## Finding the thickness of a film with (110) faces that gives AlCo (CsCl type) a chosen work function

For AlCo (CsCl type), I searched for the thickness of a film with (110) faces that gives a work function of 4.789 eV within 0.009 eV, using calculations with PBEsol in the unnamed code. The settings available to me were 4, 6, 8 and 10 Å, and no others.

For a starting point I chose 6 Å. This gave 4.909 eV. Since the result was too high and a single run did not show the direction, I ran a second calculation at 10 Å, which gave 4.963 eV. To correct the wrong direction of the last step, I ran 4 Å next and obtained 4.791 eV. That is close enough to the target of 4.789 eV, and the search ended after three runs.

The runs I made, listed in the same order as I did them, are shown in this table.

| thickness (Å) | work function (eV) |
|---|---|
| 6 | 4.909 |
| 10 | 4.963 |
| 4 | 4.791 |